Search among 9 crystals of three elements for a volume per atom of 9.87 Å³, tolerance 0.40 Å³. Each candidate run separately with vdW-DF-C09 in SIESTA 5.4.2.

Each candidate's mean atomic mass is already available. Here it is.

| candidate | mean atomic mass (u) |
|---|---|
| NaNbO3 (R3c) | 32.8 |
| AgBiCl4 (C2/m) | 76.4 |
| VWO4 (P-6m2) | 49.8 |
| TiNF (half-Heusler) | 27.0 |
| CaGeN2 (I-42d) | 35.2 |
| MgZnO2 (Ima2) | 30.4 |
| NbAg5Sn2 (Pmm2) | 108.7 |
| HgPbO2 (R-3m) | 109.9 |
| BaTiO3 (cubic perovskite) | 46.6 |

We pick using a trend seen before in crystals of three elements. Those with a higher mean atomic mass mostly have a larger volume per atom. The trend is not assumed beyond crystals of three elements.

First candidate: MgZnO2. Volume per atom: 12.03 Å³. The value is too high. With a lower mean atomic mass of 27.0 u, TiNF is next and gives 9.73 Å³. The crystal we looked for is found. The search ends.